Finding the thickness of a film with (001) faces at which OsSi (P2_13) reaches a chosen surface energy

The question is at which thickness of a film with (001) faces the surface energy of OsSi (P2_13) reaches 2.76 J/m², to within 0.01 J/m². We answer it by calculation with PBEsol in the unnamed code. It is worth stating the constraint explicitly: the only settings available for runs are 4.7, 7.1, 9.5 and 11.9 Å.

A first run at 11.9 Å yields 3.03 J/m². With the first run at one end of the range and its value too high, there is only one direction left to search. 9.5 Å comes next and yields 3.00 J/m². The last step went the right way but not far enough, so we go on to 7.1 Å. This gives 2.85 J/m². The step helped but fell short, so we push on to 4.7 Å, which yields 2.75 J/m². The result is close enough to the target of 2.76 J/m², and no further runs are needed.